## Finding the thickness of a film with (110) faces that gives ZnSe (zinc blende) a target electron affinity

I look for the thickness of a film with (110) faces at which the electron affinity of ZnSe (zinc blende) comes to 3.28 eV, within 0.01 eV, using PBE0@PBE in GPAW. Before these calculations, the structures were relaxed with PBEsol. Runs were possible only at 6, 8, 10 and 12 Å, so the answer is limited to these settings.

My first run is at 6 Å and yields 3.12 eV. The first run uses the setting at one end of the range and gives a value that is too low. Only settings on one side remain, so 8 Å comes next. It gives 3.14 eV. I move further in the same direction to 10 Å, since the last step was not enough. This gives 3.21 eV. The direction was right, the step too small. At 12 Å, further on, I get 3.28 eV. With this, the search is done. The result is within the tolerance, and it took four runs.

I collect the runs from this section in the following table, in chronological order.

```
thickness (Å),electron affinity (eV)
6,3.12
8,3.14
10,3.21
12,3.28
```